We have 11 point defects in crystals that contain arsenic and want the one whose defect formation energy is 2.5 eV, within 0.1 eV. Each candidate gets its own PBEsol calculation in GPAW 26.7.0, one after another. To start with, this is the outward shift of the neighbours of each candidate from earlier calculations:

| candidate | crystal structure | defect | mean outward shift of neighbours (Å) |
|---|---|---|---|
| Ga5SbAs4 | Cm | As-on-Ga antisite (site 5 of 5), cell of 30 atoms | 0.10 |
| Ga2AsP | R3m | As-on-P antisite, cell of 28 atoms | 0.06 |
| BAs | zinc blende | B-on-As antisite, cell of 32 atoms | -0.25 |
| Ti4AlAsC2 | P-6m2 | Al-on-As antisite, cell of 32 atoms | 0.06 |
| GaInAs2 | R3m | Ga vacancy, cell of 27 atoms | -0.27 |
| In5SbAs3P | Cm | Sb-on-As antisite (site 1 of 3), cell of 30 atoms | 0.13 |
| Al2InAsP2 | Imm2 | As-on-In antisite, cell of 30 atoms | -0.01 |
| Al2GaAs3 | Cc | Al-on-Ga antisite, cell of 36 atoms | -0.01 |
| B3AsP2 | P3m1 | B vacancy (next to 1 As and 3 P), cell of 23 atoms | 0.03 |
| KZn4As3 | P4/mmm | K vacancy, cell of 31 atoms | -0.01 |
| Al2AsP | P3m1 | As vacancy (site 3 of 3), cell of 47 atoms | -0.24 |

What guides the choice is a trend in earlier results for point defects in crystals that contain arsenic: where the outward shift of the neighbours is larger, the defect formation energy is mostly lower. The first candidate is the Ga vacancy in GaInAs2, with a defect formation energy of 3.2 eV. The result is too high, so a crystal with a larger outward shift of the neighbours comes next: the B-on-As antisite in BAs, with an outward shift of the neighbours of -0.25 Å. It gives 2.5 eV. So this is the crystal we were looking for.